## Matching a desired minimum optical phonon frequency within a set of crystals that contain tin

We look for a crystal among 11 crystals that contain tin whose minimum optical phonon frequency is 26.1 cm⁻¹, to within 2.0 cm⁻¹. Each candidate is calculated in turn with PET-OMat-S, using UPET. The following table lists the bulk modulus of each candidate, taken from earlier calculations.

```json
[
  {"candidate": "Cu2AgAuSn2 (I4mm)", "bulk modulus (GPa)": 79.9},
  {"candidate": "Na2WSnO6 (R-3)", "bulk modulus (GPa)": 136.7},
  {"candidate": "Zr5SnN6 (C2/m)", "bulk modulus (GPa)": 189.2},
  {"candidate": "Si2Ge7Sn3 (Cm)", "bulk modulus (GPa)": 51.9},
  {"candidate": "Cu3Au3Sn2 (Pm)", "bulk modulus (GPa)": 90.0},
  {"candidate": "CuPdSn (I4/mmm)", "bulk modulus (GPa)": 103.5},
  {"candidate": "SiSn (wurtzite)", "bulk modulus (GPa)": 52.7},
  {"candidate": "Zn2Ni3Sn2 (C2/m)", "bulk modulus (GPa)": 96.4},
  {"candidate": "La2Ni2Sn (P4/mbm)", "bulk modulus (GPa)": 67.1},
  {"candidate": "Si4GeSn2C5 (P3m1)", "bulk modulus (GPa)": 137.7},
  {"candidate": "LuCo2GeSn (I4mm)", "bulk modulus (GPa)": 107.2}
]
```

Since earlier results for crystals that contain tin show that a higher bulk modulus mostly goes with a higher minimum optical phonon frequency, the bulk modulus serves as a guide in this search. Starting with Cu3Au3Sn2, we obtain a minimum optical phonon frequency of 40.0 cm⁻¹. Since the value is too high, the next candidate is La2Ni2Sn, with a lower bulk modulus of 67.1 GPa. Its result is 36.1 cm⁻¹. To bring the value down, we go to a lower bulk modulus. The candidate Si2Ge7Sn3, at 51.9 GPa, gives 26.6 cm⁻¹. This is within the tolerance: Si2Ge7Sn3 has a value of 26.6 cm⁻¹.